The task is to find a pressure for TiSi2 (Fddd). At that pressure, the lattice parameter c should be 8.43 Å, within 0.01 Å. Calculations with r2SCAN in the unnamed plane-wave code answer this. The settings at which a calculation may be performed are restricted to 0, 3, 6 and 12 GPa.

The search begins at 0 GPa. There the value is 8.52 Å.

So far the result was too high. It is known that pressure usually shortens the lattice parameters. That pointed to 6 GPa as the next setting. The run gave 8.44 Å. This is within the tolerance. The search ends here.